### Finding a crystal with a set band gap among crystals of three elements

The task is to find, among 10 crystals of three elements, a crystal whose band gap is 5.291 eV to within 0.200 eV. Each candidate is calculated separately using GPAW 26.7.0 with PBE. All structures were relaxed beforehand with PBEsol, and I kept them fixed for the calculations reported here.

For every candidate I already have the mean atomic mass, given in this table.

| candidate | structure | mean atomic mass (u) |
|---|---|---|
| SiGeSn | P3m1 | 73 |
| KNbO3 | Amm2 | 36 |
| Pb3SbP | P2 | 155 |
| Rb2PtCl4 | P4/mmm | 73 |
| YAlO3 | R-3c | 33 |
| Al2SiO5 | Pnma | 20 |
| AlB3P4 | P-4m2 | 23 |
| CsMn2P2 | I4/mmm | 61 |
| MgTiO3 | R-3 | 24 |
| HfVO4 | P2_1 | 49 |

Earlier results for crystals of three elements show that those with a higher mean atomic mass mostly have a smaller band gap, and I used this to guide my choice.

1. I started with Pb3SbP. Its band gap comes out as 0.000 eV.
2. The value is too low. So the next pick is HfVO4, whose mean atomic mass is lower, at 49 u. It gives 0.000 eV.
3. Since the result is too low, I moved to Al2SiO5, whose mean atomic mass is lower at 20 u. The result is 5.215 eV.

I therefore ended the search here, since this is the crystal I set out to find.